This section searches 12 crystals that contain phosphorus for one with an effective hole mass of 1.495 mₑ, within 0.030 mₑ, calculating one candidate at a time with optB88-vdW in SIESTA 5.4.2. Structural relaxation preceded the calculations and was done with PBEsol. From earlier calculations, the minimum direct gap of every candidate is already known, as listed below.

| candidate | minimum direct gap (eV) |
|---|---|
| Ga3As2P (P3m1) | 0.79 |
| Al3Ga3As4P2 (P3m1) | 1.10 |
| Al2GaIn2P5 (Cm) | 1.82 |
| GaBPN (P3m1) | 0.61 |
| Sr6GaP5 (P6_3/mcm) | 1.22 |
| AlGa2In2P5 (Imm2) | 1.35 |
| AlGaAsP (Pm) | 1.55 |
| AlGa4As4P (R3m) | 0.87 |
| Ga4As3P (R3m) | 0.65 |
| Al3GaIn2P6 (P-4m2) | 1.67 |
| Al4As3P (R3m) | 2.24 |
| K2BiPCO7 (P2_1/m) | 3.98 |

Among crystals that contain phosphorus, a larger minimum direct gap has mostly gone with a larger effective hole mass in earlier results, and the search uses this as a guide. The search begins with Al3Ga3As4P2, which gives 0.199 mₑ. For K2BiPCO7, chosen for its larger minimum direct gap of 3.98 eV after a result that was too low, the calculation gives 1.512 mₑ. This is the crystal that was looked for, and the search ends here.